The target for HgS (P3_121) is a volume per atom of 19.459 Å³, within 0.050 Å³. The setting to find is the pressure, and LDA calculations in CP2K are used for it. The available settings are 0, 1, 2 and 4 GPa, and no others.

The first run, at 4 GPa, gives 19.050 Å³.

So far the result is too low. We know that pressure lowers the volume per atom. That points to 1 GPa, which gives 19.705 Å³.

The last two runs, joined by a straight line, point to about 2.1 GPa. So the next run is at 2 GPa, the nearest setting available, and it gives 19.467 Å³.

Good enough. The search is finished.